Calculations with PET-OMAD-S in UPET 0.3.1 determine the share of Hf replaced by Ta at which HfB2 (P6/mmm) has a density of 12.05 g/cm³, to within 0.05 g/cm³. Runs are available only at 0, 25, 50, 75 and 100 %.

The first run, at 0 %, gives 11.35 g/cm³. The first run used the setting at one end of the range, and its value came out too low. That leaves only the settings on one side, so 50 % is tried next. It gives 11.94 g/cm³. Not far enough yet. Continuing in the same direction to 75 %: 12.18 g/cm³. Result: no suitable setting. The target, 12.05 g/cm³, is bracketed by 50 % and 75 %, which are adjacent among the available settings. Neither is within tolerance. The nearest value, 11.94 g/cm³, comes from 50 %. Interpolating linearly gives about 61 %.

The following table lists each of the runs above in the order in which they were carried out.

| share replaced (%) | density (g/cm³) |
|---|---|
| 0 | 11.35 |
| 50 | 11.94 |
| 75 | 12.18 |